Share of Sn replaced by Ge as a means to set the lattice parameter a of MgZnSn2O6 (R3)

This section finds the share of Sn replaced by Ge at which MgZnSn2O6 (R3) has a lattice parameter a of 5.1474 Å, within 0.0200 Å. The runs use PBE in VASP. The calculations cover only the settings 0, 25, 50, 75 and 100 %.

The first run, at 25 %, gives 5.2706 Å. This is too high. One run does not show which way to go. So a second run is made at 50 %. It gives 5.1917 Å. A straight line through the last two points crosses the target at about 64 %. The run at 75 %, the nearest setting, gives 5.1081 Å. The search ends without a match. 50 % and 75 % are adjacent settings, and their results bracket 5.1474 Å. Neither is close enough. 75 % comes closest, at 5.1081 Å. Between the two, a straight line crosses 5.1474 Å at about 63 %.